### MgZnO2 (Cm): determination of the pressure that yields a target band gap

For MgZnO2 (Cm), the pressure is varied until the band gap comes within 0.005 eV of 1.878 eV, with each setting calculated in GPAW 26.7.0 at the PBEsol level. Prior to these calculations, all structures were relaxed with r2SCAN. No setting other than 0, 2, 4 and 6 GPa can be used in a run.

The search is started at 0 GPa, where 1.843 eV is found. The first run was made at the extreme setting of the range, and the value obtained there was too low. Only settings on one side remain, so 2 GPa is run next. It gives 1.880 eV. This result is accepted as within the tolerance, and the search is concluded.